### Identifying a crystal with a given work function among films that contain nitrogen

Using PBEsol in VASP 6.6.1, we calculate the work function of 9 films that contain nitrogen one by one until a value of 3.87 eV, within 0.06 eV, is found.

As a starting point, the table below gives the mean nearest-neighbour distance of each candidate, taken from earlier calculations.

```
candidate	crystal structure	film	mean nearest-neighbour distance (Å)
Hf2SeN2(10-11)	P-3m1	11.2 Å	2.20
HfMoN2(11-20)	P-6m2	4.5 Å	2.03
GaInSbN(11-20)	P3m1	5.8 Å	2.13
TaVN(100)	P4/nmm	4.6 Å	2.00
HfTi2N3(10-10)	P-3m1	10.6 Å	2.04
Ta3CN2(010)	Ama2	4.5 Å	2.00
ScTaN2(11-20)	P6_3/mmc	7.6 Å	2.09
Zr2Hf2C3N(11-20)	R-3m	6.5 Å	2.14
ZrHf2CN2(010)	Imm2	4.5 Å	2.19
```

Among films that contain nitrogen, a larger mean nearest-neighbour distance has mostly gone together with a smaller work function in earlier results, and the choice of candidates is guided by this. For GaInSbN(11-20), the first candidate, the work function comes out as 4.67 eV. Since the result is too high, the next candidate should have a larger mean nearest-neighbour distance. We choose ZrHf2CN2(010), with 2.19 Å, and obtain 2.55 eV. A straight line through the last two results puts the target at a mean nearest-neighbour distance of about 2.15 Å. Of the crystals left, Zr2Hf2C3N(11-20) comes nearest, with 2.14 Å, and gives 3.21 eV. For the wanted crystal, the guiding rule and the computed results point to a mean nearest-neighbour distance in the range from 2.13 Å to 2.14 Å. None of the candidates not yet tried lies within that range, and so the search stops after the three runs. The nearest value we obtained was 3.21 eV, for Zr2Hf2C3N(11-20).